# Mean nearest-neighbour distance across crystals of four elements: a search for a target value

Which of 10 crystals of four elements has a mean nearest-neighbour distance of 2.242 Å, within 0.020 Å? We calculate the mean nearest-neighbour distance candidate by candidate with PET-OMat-S in UPET 0.3.1. We start from the mean atomic mass, which is known for all candidates:

```
candidate           mean atomic mass (u)
HfTaAlC (P-3m1)                      100
Zn2Fe3Co3C2 (P4mm)                    50
ZrNbCN (Pmm2)                         53
Zn2GaIn3O8 (R-3m)                     48
VGeSnC (P-4m2)                        64
MnFe3Co2Ni6 (Pm)                      58
Sr2FeOsO6 (I4/mmm)                    52
NiCu3Pt2Ir3 (P31m)                   135
TiAlSb2O6 (Pmm2)                      41
ZnBe2Al2Cu (Pm)                       33
```

For crystals of four elements, earlier results link a higher mean atomic mass with a larger mean nearest-neighbour distance in most cases. The next choice relies on this.

We begin with HfTaAlC and find 2.384 Å.

To lower the result, we pick VGeSnC, whose mean atomic mass is lower at 64 u. The calculation gives 2.229 Å.

The value meets the target of 2.242 Å within the tolerance, so this crystal is the one we want.